# Determination of the biaxial strain in the (0001) plane at which GeSnSe2 (R-3m) attains a specified density

The aim is to find the biaxial strain in the (0001) plane at which GeSnSe2 (R-3m) has a density of 6.168 g/cm³, to within 0.006 g/cm³. Calculations were performed with PBEsol using GPAW. The search is restricted to the computed settings, namely -1, -0.5, 0, +0.5 and +1 %.

The first run, at 0 %, gives 6.106 g/cm³.

As stretching a crystal usually lowers its density, and the value obtained so far was too low, the search continued with −0.5 %. The result was 6.138 g/cm³.

A straight line through the last two runs reaches the target at about −0.97 %. The nearest available setting is −1 %, which gives 6.170 g/cm³.

The result is close enough to 6.168 g/cm³, so no further runs are needed. The search took three runs.

The table below summarises the runs described above, listed in the sequence in which they were made.

| strain (%) | density (g/cm³) |
|---|---|
| 0 | 6.106 |
| −0.5 | 6.138 |
| −1 | 6.170 |